Finding a suitable density of states near the Fermi level among crystals that contain sulfur

The aim is to find, among 8 crystals that contain sulfur, a crystal with a density of states near the Fermi level of 0.466 states/eV per atom, allowing 0.020 states/eV per atom. Calculations with PBEsol in GPAW are done for one candidate after another.

Each candidate's volume per atom is known from earlier calculations. These values are shown below.

```
candidate	structure	volume per atom (Å³)
In2Co3S2	R-3m	15.146
Na6SiS	P-6m2	24.962
CsAlTeS	Pmm2	34.856
BaBiS2Br	I4mm	31.359
BeCuS2	P-4m2	15.542
BaVSO2	Pmm2	16.935
Al3S2	R32	24.103
Cd3GeS4	R3m	19.628
```

Among crystals that contain sulfur, a larger volume per atom has mostly gone together with a lower density of states near the Fermi level in earlier results, and the search makes use of this.

The first candidate is Na6SiS, and its density of states near the Fermi level comes out as 0.268 states/eV per atom. Since the value is too low, we move to a crystal with a smaller volume per atom, namely BaVSO2 at 16.935 Å³. Its result is 0.409 states/eV per atom. As the value is too low, the next candidate should have a smaller volume per atom. For In2Co3S2, with 15.146 Å³, the calculation gives 0.718 states/eV per atom. A linear estimate from the last two results suggests a volume per atom near 16.605 Å³. The closest remaining candidate is BeCuS2, with 15.542 Å³, which yields 0.541 states/eV per atom. The search can be summarised briefly. Its guiding rule and the values found so far indicate a volume per atom between 15.542 Å³ and 16.935 Å³ for the wanted crystal. No candidate left to try has a value in that window, and so the search concludes without a result. Across the four runs, the value nearest the mark was 0.409 states/eV per atom, obtained for BaVSO2.